This search identifies, among 11 films that contain tantalum, a crystal whose density of states near the Fermi level equals 0.544 states/eV per atom within 0.020 states/eV per atom, calculating one candidate at a time (PBE, GPAW 26.7.0).

The mean nearest-neighbour distance of each candidate is known from earlier calculations, as listed below.

| candidate | crystal structure | film | mean nearest-neighbour distance (Å) |
|---|---|---|---|
| TaNbC2(100) | C2/m | 15.9 Å | 2.1847 |
| Ta3B2(100) | – | 9 Å, Ta at the surface | 2.1719 |
| TaAlNiRu(110) | P4mm | 8.6 Å | 2.5376 |
| TaSiC2(11-20) | P3m1 | 8.0 Å | 1.9190 |
| TiTa2C3(10-10) | P-3m1 | 8.2 Å | 2.0677 |
| Ta2C(10-10) | CdI2 type | 13.5 Å | 2.1684 |
| TiTaSi2(010) | Immm | 6.8 Å | 2.5862 |
| TaNb2Si6(0001) | – | 13 Å, Ta at the surface | 2.5988 |
| TaFeN2(11-20) | P-6m2 | 7.4 Å | 2.0367 |
| TiTaSiGe(100) | Pmn2_1 | 3.5 Å | 2.5714 |
| Ta5WC6(010) | Cmmm | 6.7 Å | 2.1605 |

For films that contain tantalum, earlier results link a larger mean nearest-neighbour distance mostly to a higher density of states near the Fermi level. This guides the selection. The calculation begins with TaNb2Si6(0001) and yields 0.683 states/eV per atom. The result exceeds the target. Next is TaAlNiRu(110), with a smaller mean nearest-neighbour distance of 2.5376 Å, which yields 0.757 states/eV per atom. The result of TaAlNiRu(110) moved away from the target, against the rule of thumb, so the mean nearest-neighbour distance is not all that counts. The search continues. To lower the result, the next candidate has a smaller mean nearest-neighbour distance: Ta3B2(100) at 2.1719 Å, yielding 0.525 states/eV per atom. This crystal fulfils the requirement, and the search is complete after three runs.